### Finding a crystal with a given surface energy among films with (001) faces that contain tin

To find which of 14 films with (001) faces that contain tin reaches a surface energy of 0.525 J/m² within 0.040 J/m², candidates are calculated in turn with r2SCAN in the unnamed plane-wave code.

Earlier calculations provide the mean nearest-neighbour distance for every candidate. These values are collected in the following table.

| candidate | crystal structure | film | mean nearest-neighbour distance (Å) |
|---|---|---|---|
| Ge2SnO6(001) | C2/c | 10.6 Å | 1.791 |
| ZnSnO3(001) | C2/m | 11.8 Å | 1.945 |
| InAuSn(001) | C2/m | 17.4 Å | 2.824 |
| Ti2GeSnO8(001) | Immm | 9.8 Å | 1.886 |
| Cu3Sn(001) | Pmmn | 9.6 Å | 2.571 |
| CaRu4Sn6(001) | I-42m | 14.7 Å | 2.671 |
| Cu2AgSn(001) | Cmcm | 11.0 Å | 2.685 |
| IrSnSe(001) | P2_1/c | 8.9 Å | 2.479 |
| PtSn4(001) | Ccce | 9.6 Å | 2.694 |
| GeSnO4(001) | P2_1/c | 5.1 Å | 1.854 |
| Sn4S5(001) | I4/m | 5.5 Å | 2.581 |
| AuSnSb(001) | P2_13 | 10.0 Å | 2.700 |
| SnO2(001) | Pbcn | 10.5 Å | 2.015 |
| CuAgSn(001) | I4/mmm | 19.2 Å | 2.710 |

Previous work on films with (001) faces that contain tin indicates that a larger mean nearest-neighbour distance usually accompanies a lower surface energy. This relation helps decide which candidate to try next.

The first calculation, for SnO2(001), yields a surface energy of 1.726 J/m².

The value is above the target. The next candidate therefore has a larger mean nearest-neighbour distance: InAuSn(001), at 2.824 Å, gives 0.382 J/m².

A straight line through the last two results puts the target at a mean nearest-neighbour distance of about 2.738 Å. Of the candidates left, CuAgSn(001) (2.710 Å) comes nearest, and it gave 0.517 J/m².

This is the crystal the search was looking for, so no further candidates need to be checked.